For WAs2 (Cmc2_1), find the strain along [001] under uniaxial stress that gives a volume per atom of 17.103 Å³, to within 0.007 Å³. You compute each setting with PET-MAD-S 1.6 in UPET 0.3.1. For this task, you pick your runs from -1.5, -1, -0.5 and 0 % and from nothing else.

At 0 %, the first calculation yields 17.205 Å³.

The current value is too high. From physics we know that stretching a crystal usually gives it more volume, so -1 % is the sensible next choice. It yields 17.104 Å³. That meets the target within the tolerance. The search ends here, after two runs.